Zn2GaPN4 (I-4): adjusting biaxial strain in the (001) plane to obtain a required density

This brief records a search for the biaxial strain in the (001) plane that brings the density of Zn2GaPN4 (I-4) to 5.37 g/cm³, to within 0.01 g/cm³, using optPBE-vdW as implemented in VASP. Calculations are available only at the following settings: 0, +1, +2 and +3 %.

The run at +2 % returns 5.33 g/cm³. At this stage the result is too low. It is known that stretching a crystal usually lowers its density. The search therefore moves to 0 %, where the value is 5.42 g/cm³. From the last two runs, a linear estimate puts the target at approximately +1.1 %. The nearest setting that can be used is +1 %, which gives 5.37 g/cm³. The value is sufficiently close to the target of 5.37 g/cm³, and the search is complete after three runs.